The aim is to locate the pressure for which MgPbS2 (R3m) has a minimum direct gap of 1.570 eV, accurate to 0.008 eV, and Quantum ESPRESSO 7.5 calculations at the rev-vdW-DF2 level serve this purpose. Only the settings 0, 1.5, 3 and 6 GPa are accessible to the calculations, which restricts the comparison to these points.

The opening run is made at 0 GPa and returns 1.647 eV. A value that is too high at the very end of the range leaves only the settings on one side to be tried, and the search accordingly moved to 1.5 GPa, where the result was 1.612 eV.

A linear estimate based on the two latest runs gives roughly 3.3 GPa, and the calculation at the closest available setting, 3 GPa, returns 1.574 eV. The result is therefore close enough to the target, and the search concluded after three runs.

The runs described above are collected in the following table in the order in which they were carried out.

```json
[
  {"pressure (GPa)": 0, "minimum direct gap (eV)": 1.647},
  {"pressure (GPa)": 1.5, "minimum direct gap (eV)": 1.612},
  {"pressure (GPa)": 3, "minimum direct gap (eV)": 1.574}
]
```